## Which of the crystals that contain gallium comes closest to the wanted band gap

We want to find, among 15 crystals that contain gallium, one whose band gap is 1.00 eV to within 0.10 eV. Each candidate is calculated in turn with SCAN in GPAW. The crystal structures used here had been relaxed beforehand with LDA.

For guidance, the table below gives the known mean atomic mass of each candidate.

| candidate | structure | mean atomic mass (u) |
|---|---|---|
| Ga4AsP3 | Amm2 | 55.8 |
| GaInO3 | R3c | 46.5 |
| GaAlP2 | P3m1 | 39.7 |
| Ga4SbP3 | Amm2 | 61.7 |
| AlGaIn4As6 | P3m1 | 83.8 |
| Ga2InP3 | Cc | 57.9 |
| AlGa4In3Sb8 | R3m | 101.5 |
| GaP | wurtzite | 50.3 |
| ScAlGa2S6 | R3 | 40.4 |
| AlGa4In3P8 | R3m | 56.1 |
| GaBiO3 | R3c | 65.3 |
| ScAlGa2O6 | R3 | 30.7 |
| GaN | wurtzite | 41.9 |
| ScGaCu2O4 | P-3m1 | 38.2 |
| AlGa4In3As8 | R3m | 78.1 |

To pick candidates, we rely on what earlier results for crystals that contain gallium show: those with a higher mean atomic mass mostly have a smaller band gap.

The first candidate is AlGa4In3Sb8, and its band gap comes out as 0.00 eV. Below target. The next choice is AlGaIn4As6, with a lower mean atomic mass of 83.8 u. Its result is 0.21 eV. Because the result is too low, we choose GaBiO3 next, whose mean atomic mass of 65.3 u is lower. Its value is 3.36 eV. The linear estimate from the last two results is a mean atomic mass of about 79.2 u, so we take AlGa4In3As8, whose mean atomic mass of 78.1 u is nearest among those left. It gives 0.44 eV. The search ends here without a match. Going by the results so far and the rule that guided the search, the crystal we are after should have a mean atomic mass between 65.3 u and 78.1 u, but none of the candidates we have not yet tried falls in that range. The closest result came from AlGa4In3As8, at 0.44 eV.